Target for this search: a mean nearest-neighbour distance of 2.7943 Å for InCuAu2Sn4 (P2/m), within 0.0007 Å, set by choosing the strain along [100] under uniaxial stress. The runs are done with MACE-MPA-0 in MACE. Runs are possible only at the following settings: 0, +0.75, +1.5 and +2.25 %.

The search begins at 0 %, which gives 2.7806 Å.

Our value at this stage is too low, and stretching a crystal usually moves its atoms apart. The next setting is therefore +1.5 %, with a result of 2.7906 Å.

A straight line through the last two runs reaches the target at about +2.05 %. The nearest available setting is +2.25 %, which gives 2.7946 Å.

Being within the tolerance, this result concludes the search.